To establish the strain along [001] under uniaxial stress at which the mean nearest-neighbour distance of Si5Ge2C3 (Cm) equaled 2.0088 Å to within 0.0008 Å, a series of PBEsol calculations was run in VASP. Only the settings 0, +1.2, +2.4 and +3.6 % were available for the calculations.

The first run, at +3.6 %, gave 2.0139 Å.

Because stretching a crystal usually moves its atoms apart and the last result was too high, the search proceeded to +1.2 %. This run gave 2.0035 Å.

A straight line through the last two runs reached the target at about +2.4 %. The nearest available setting, +2.4 %, gave 2.0091 Å.

With this value within the tolerance, the search ended.